## Choice of the biaxial strain in the (010) plane for a prescribed minimum direct gap of Ca3SbP (Pmm2)

At which biaxial strain in the (010) plane does Ca3SbP (Pmm2) attain a minimum direct gap of 0.42 eV (tolerance 0.01 eV)? This is addressed with PBE calculations performed in GPAW 26.7.0. Calculations are available only at the following settings: -2.25, -1.5, -0.75 and 0 %.

The search starts at −1.5 %, giving 0.36 eV. Too low. To determine the trend, a second run is made at −2.25 %, yielding 0.29 eV. Taking the last two results as linear gives about −0.86 % for the target. The nearest available setting is −0.75 %, with 0.43 eV. As this is within tolerance of the target value, no further runs are needed.